At what biaxial strain in the (001) plane does LiGaCo2O4 (C2/m) have a density of 5.70 g/cm³, within 0.01 g/cm³? Calculations with PBEsol in the unnamed plane-wave code answer this. Of all possible settings, only 0, +1, +2 and +3 % are covered by calculations.

The search begins at +2 %, with a result of 5.57 g/cm³. So far the result is too low, and stretching a crystal usually lowers its density. The search therefore moves to 0 %, which gives 5.70 g/cm³. Here the result is close enough to 5.70 g/cm³ to fall within the tolerance, which ends the search.